This page records a search for the share of Ge replaced by C that brings the volume per atom of Si3Ge2 (Cm) to 16.0 Å³ (tolerance 0.4 Å³), using SevenNet-0 in SevenNet. The only settings available for runs are 0, 25, 50 and 75 %.

I started at 0 %, which gives 21.6 Å³. Since the starting setting was already an extreme one and the result was too high, I could only move in one direction. The next run, with 25 %, gives 19.1 Å³. Drawing a straight line through the last two results puts the target near 56 %. So next is 50 %, giving 16.3 Å³. This lies within the tolerance, which ends the search after three runs.